### Identifying a candidate with the required bulk modulus among crystals of space group Cm

The aim is to find which of 8 crystals of space group Cm has a bulk modulus of 107.38 GPa, to within 1.00 GPa. The bulk modulus is calculated for one candidate at a time with SevenNet-0 in SevenNet 0.13.0.

The volume per atom of each candidate is known from earlier calculations and is listed below.

\begin{tabular}{lr}
\hline
candidate & volume per atom (Å³) \\
\hline
MgZn6O7 & 12.40 \\
HfSiN2O & 14.32 \\
ZnIn4SiN6 & 14.16 \\
Y2Sc2ZrHfO10 & 14.90 \\
ZnIn4SnN6 & 15.39 \\
Y2HfGeO7 & 15.50 \\
ZnIn4GeN6 & 14.61 \\
Cd7HgSe8 & 30.11 \\
\hline
\end{tabular}

Previous results show a tendency, within crystals of space group Cm, for a larger volume per atom to go with a lower bulk modulus. This informs the order in which candidates are examined.

A first calculation, for Y2Sc2ZrHfO10, returns 148.33 GPa.

This is too high, so a crystal with a larger volume per atom comes next: Y2HfGeO7, whose volume per atom is 15.50 Å³. It gives 107.26 GPa.

This is the crystal that was sought, and the search ends here.